Using VASP 6.6.1 with r2SCAN, we locate the share of Ge replaced by Si at which ZnGeAs2 (Ama2) reaches a lattice parameter b of 7.97 Å to within 0.01 Å. The available settings are limited to 0, 25, 50, 75 and 100 %.

At 75 %, the first calculation yields 7.94 Å. Since one run alone does not reveal the direction and the value is too low, we try 50 % next and obtain 7.97 Å. The search therefore ends after two runs, since the result falls within the tolerance.